**Screening crystals that contain phosphorus for a given shear modulus**

The aim of this search is a shear modulus of 100.70 GPa within 2.00 GPa among 12 crystals that contain phosphorus. The shear modulus of each candidate was calculated individually with PET-OMat-S in UPET 0.3.1. The volume per atom of each candidate is known from earlier calculations and is listed below.

| candidate | volume per atom (Å³) |
|---|---|
| LiPSe2 (Cc) | 22.0 |
| Ba2Pd4As3P (P4mm) | 22.4 |
| AlGaAsP (I2_12_12_1) | 22.2 |
| Ga6In6Sb2AsP9 (Pm) | 25.2 |
| Si3P4 (P6_3) | 21.7 |
| AlGa3In4As4P4 (P1) | 25.0 |
| TiCoP (half-Heusler) | 13.5 |
| AlInP2 (R3m) | 23.5 |
| Al4AsP2N (R3m) | 18.7 |
| Sc3B5P8 (Pm) | 15.0 |
| Ca2SnPCl3 (P4/mmm) | 27.3 |
| AlB3As2P2 (R3m) | 14.7 |

I picked the next candidate using a trend seen in earlier results for crystals that contain phosphorus, where those with a larger volume per atom mostly have a lower shear modulus. For the first candidate, Ca2SnPCl3, the calculation gives 18.34 GPa. Since the result falls short of the target, the next candidate has a smaller volume per atom. I took TiCoP (13.5 Å³) and obtained 100.52 GPa. The search therefore ends here, with this crystal as the one sought.